Thickness of a film with (10-10) faces and the mean nearest-neighbour distance of AuSn (NiAs type)

The aim was to find the thickness of a film with (10-10) faces at which the mean nearest-neighbour distance of AuSn (NiAs type) reached 2.8629 Å, within 0.0008 Å. Each run was a SevenNet-l3i5 calculation in SevenNet. Only 3.8, 7.5, 11.3 and 15 Å were available as settings for the runs.

At 7.5 Å, the first result was 2.8340 Å. The result lay below the target, and a second point was needed to find the direction. At 15 Å the value was 2.8632 Å. The result matched the target of 2.8629 Å within the tolerance, and no further runs were made.